Which biaxial strain in the (0001) plane gives Lu2YSc3O9 (P3m1) a band gap of 3.35 eV, within 0.01 eV? Runs with PBEsol in VASP settle it. Only -3, -1.5, 0, +1.5 and +3 % are available as settings for the runs.

The run at -3 % comes first and returns 3.51 eV. The first run used an end setting of the range and its result was too high, so only settings on one side remain. The next is 0 %, which gives 3.35 eV. That meets the target 3.35 eV within the tolerance. Search complete after two runs.